Task for ErNbO4 (I-4m2): tune the biaxial strain in the (001) plane until the mean nearest-neighbour distance hits 2.0166 Å, within 0.0020 Å. All runs use PBEsol in the unnamed plane-wave code. The setup allows runs at 0, +1.5, +3 and +4.5 % and at no other settings.

The run at 0 % gives 2.0050 Å. The value so far is too low. Since stretching a crystal usually moves its atoms apart, the next run moves to +3 %, which gives 2.0201 Å. The target lies between the results at 0 % and +3 %, so we run next at +1.5 %, between them. It gives 2.0119 Å. The target of 2.0166 Å lies between the results for +1.5 % and +3 %, which are neighbouring settings, but neither result falls within the tolerance. The closest is +3 %, with 2.0201 Å. A straight line between the two results reaches the target at about +2.4 %. The search ends without a match.